## Finding the share of Te replaced by S that gives ZrTeSe (single layer) a chosen mean nearest-neighbour distance

For ZrTeSe (single layer), the mean nearest-neighbour distance is to reach 2.71 Å, within 0.01 Å. The share of Te replaced by S needed for this is found with PBE calculations in SIESTA 5.4.2. The calculations cover only the settings 0, 25, 50, 75 and 100 %.

The search starts at 100 %. This gives 2.62 Å.

The opening run used the extreme setting at one end. Its result was too low. So the search moves inward to 75 %. This gives 2.65 Å.

A linear estimate from the last two runs puts the target near 25 %. The closest available setting is 25 %, which gives 2.72 Å.

The result is close enough to the target. The search took three runs.

The table that follows summarises the runs. Their order is the order of calculation.

```json
[
  {"share replaced (%)": 100, "mean nearest-neighbour distance (Å)": 2.62},
  {"share replaced (%)": 75, "mean nearest-neighbour distance (Å)": 2.65},
  {"share replaced (%)": 25, "mean nearest-neighbour distance (Å)": 2.72}
]
```